### Which strain along [001] under uniaxial stress sets the volume per atom of Ta3Si2Ge4 (C222) to a given value

Question: at what strain along [001] under uniaxial stress does the volume per atom of Ta3Si2Ge4 (C222) reach 15.40 Å³, within 0.02 Å³? I answered this with r2SCAN calculations in VASP. Only -2, -1, 0, +1 and +2 % can be run, and nothing in between.

The initial calculation at +1 % gives 15.60 Å³. The last value is too high, and stretching a crystal usually gives it more volume. The next setting is therefore 0 %, with a result of 15.50 Å³.

The last two runs, joined by a straight line, reach the target at roughly −1.0 %. At −1 %, the nearest possible setting, the result is 15.40 Å³. That is close enough to 15.40 Å³ to be within the tolerance, so no further runs are needed.